We looked for a bulk modulus of 120.6 GPa, within 3.0 GPa, among 9 crystals that contain zinc. One candidate at a time was calculated with SevenNet-0 in SevenNet 0.13.0. The following table reports, for each candidate, the formation energy obtained in earlier calculations.

```
candidate	structure	formation energy (eV/atom)
NaLiZn3Te4	P-43m	-0.58
Mg2ZnCuO4	P-6m2	-1.81
KMg2Zn2AsO3	Amm2	-1.37
Zn2PbO4	Cmmm	-1.17
Zn2CuO3	P6_3mc	-1.11
Zn4Se3S	P-43m	-0.74
ZnCrAlFe	P4mm	-0.07
Zn2Al3	C2/m	0.02
Mg2Zn3CdO6	P31m	-1.79
```

Earlier results for crystals that contain zinc show that those with a higher formation energy mostly have a lower bulk modulus. This trend guides the choice of candidates.

For the first candidate, ZnCrAlFe, the bulk modulus came out as 114.1 GPa. With the result below the target, we turned to Zn4Se3S, whose formation energy of -0.74 eV/atom is lower. It yielded 61.1 GPa. The value for Zn4Se3S moved away from the target, which the rule of thumb did not predict. Other factors besides the formation energy are involved. Since the value was below the target, we chose a crystal with a lower formation energy. The choice was Mg2ZnCuO4, at -1.81 eV/atom, which gave 131.9 GPa. A linear estimate from the last two results places the target near a formation energy of -1.64 eV/atom. The closest remaining candidate is Mg2Zn3CdO6 (-1.79 eV/atom), which gave 119.1 GPa. It is therefore the crystal that was looked for. The search required four runs.